The question here is at which biaxial strain in the (0001) plane the band gap of Ga8Se7S (P3m1) reaches 1.18 eV, within 0.04 eV, and we answer it with PBE+D3(BJ) calculations in VASP. Runs are only possible at the following settings: -3.6, -2.4, -1.2 and 0 %.

At −1.2 %, the first calculation yields 1.09 eV.

Because the result is too low and the trend is not yet known, a second calculation follows at −2.4 %, with 1.28 eV. No available setting gives a result within the tolerance. The target, 1.18 eV, falls between what −2.4 % and −1.2 % produce, and these two are neighbours in the range. Of them, −1.2 % comes closest at 1.09 eV. Interpolating linearly between the two results puts the target at roughly −1.8 %.